We want the density of Ga5As3N2 (C2) to come to 5.99 g/cm³, within 0.01 g/cm³, and ask which biaxial strain in the (100) plane achieves this. The answer comes from PBEsol calculations in VASP. We can carry out runs at -3, -2, -1 and 0 % and at no other settings.

We begin at 0 % and obtain 5.78 g/cm³.

So far the value is too low. Physics gives a clear hint here: stretching a crystal usually lowers its density. Following that hint, we move to -2 % and obtain 5.92 g/cm³.

A straight line through the last two runs reaches the target at about -3.0 %. The nearest setting available is -3 %, which gives 5.99 g/cm³.

This result lies within the tolerance, which completes the search.